We want to know at which share of Te replaced by S the Young's modulus of KLiTe (P4/nmm) comes to 45.5 GPa, allowing a deviation of 0.7 GPa. Calculations with PET-OMAD-S in UPET 0.3.1 give the answer. The runs can only be made at the following settings: 0, 25, 50, 75 and 100 %.

The first run, at 75 %, gives 39.1 GPa. This is too low, and a single run does not show which way to go. So a second run is made at 50 %. It gives 34.1 GPa.

The last step went the wrong way. So the next run is on the other side, at 100 %, and gives 45.0 GPa. Since this is close enough to 45.5 GPa, the search is complete.